Hf5NbN6 (C2/m): setting the volume per atom with the biaxial strain in the (001) plane

The question here is at which biaxial strain in the (001) plane the volume per atom of Hf5NbN6 (C2/m) reaches 11.52 Å³, within 0.02 Å³. We answer it with PET-OMat-S calculations in UPET 0.3.1. The available settings are limited to -1.5, -0.75, 0, +0.75 and +1.5 %.

Our first try is at 0 %, which gives 11.58 Å³. Our current value is too high, and stretching a crystal usually gives it more volume. The search therefore moves to −0.75 %, which gives 11.49 Å³. The search ends without a match. The target of 11.52 Å³ falls between the results of the neighbouring settings −0.75 % and 0 %, yet both miss it by more than the tolerance. Of the two, −0.75 % comes closest with 11.49 Å³. Drawing a straight line between them puts the target at about −0.50 %.